# Finding the share of Cu replaced by Ag at which Mg3Cu5 (C222) reaches a target formation energy

To find the share of Cu replaced by Ag that gives Mg3Cu5 (C222) a formation energy of −0.15 eV/atom (within 0.01 eV/atom), I ran a series of PET-OMAD-S calculations in UPET 0.3.1. Runs can be set up at 0, 40, 60, 80 and 100 %, but not at any setting other than these.

Starting at 100 %, the calculation gives −0.19 eV/atom. The first run used a setting at one end of the range, and its value came out too low. That leaves only the settings on one side, so the next run uses 60 %. It gives −0.10 eV/atom. Fitting a straight line to the last two runs gives roughly 82 %. Taking the nearest available setting, 80 %, the result is −0.14 eV/atom. That is within tolerance of the target, so the search stops here.